For Cd3Cu2P10 (R3m), the strain along [1-100] under uniaxial stress giving a transverse strain of -0.24 % within 0.03 % is located with PET-OMat-S calculations in UPET 0.3.1. Calculations are available only at -1, -0.5, +0.5 and +1 %.

The calculation at -0.5 % comes first and gives 0.14 %. The value so far is too high. Since a crystal that is stretched in one direction usually shrinks across it, the next setting is +0.5 %, which gives -0.13 %.

From a straight line through the last two results, the target lies at about +0.91 %. We run at +1 %, the nearest setting available, and obtain -0.26 %. This is within tolerance of the target, and the search ends.